A bulk modulus of 226.27 GPa, within 9.00 GPa, is sought among 11 crystals of space group R-3m. Candidates are calculated one after another with PBEsol in the unnamed code. Earlier calculations provide the volume per atom of all candidates. They are collected in the table below.

```json
[
  {"candidate": "LaZrN2", "volume per atom (Å³)": 14.24},
  {"candidate": "Cs3K2AgSb2", "volume per atom (Å³)": 40.05},
  {"candidate": "GaIn4N5", "volume per atom (Å³)": 11.92},
  {"candidate": "Ca6As3P", "volume per atom (Å³)": 30.95},
  {"candidate": "Cs4HfGeCl12", "volume per atom (Å³)": 30.20},
  {"candidate": "CdCoO2", "volume per atom (Å³)": 10.92},
  {"candidate": "Ga3AlN4", "volume per atom (Å³)": 9.12},
  {"candidate": "Sc2GeTe", "volume per atom (Å³)": 22.43},
  {"candidate": "InCu3O2", "volume per atom (Å³)": 15.39},
  {"candidate": "Zr3NbC2N2", "volume per atom (Å³)": 11.82},
  {"candidate": "Sn2TeSe", "volume per atom (Å³)": 28.60}
]
```

For crystals of space group R-3m, earlier results link a larger volume per atom with a lower bulk modulus in most cases. The choice of the next candidate followed this rule.

The first candidate is Zr3NbC2N2. Its bulk modulus is 271.56 GPa. The result is above the target. So the next candidate has a larger volume per atom: InCu3O2, at 15.39 Å³. It gives 57.77 GPa. By a linear estimate, the target lies at a volume per atom of about 12.58 Å³. The nearest candidate left is GaIn4N5 (11.92 Å³). It gives 185.47 GPa. Of the values computed in three runs, the one for GaIn4N5 (185.47 GPa) came closest. By those results and the search rule, the wanted crystal should have a volume per atom between 11.82 Å³ and 11.92 Å³. No untried candidate falls there, so the search ends without a result.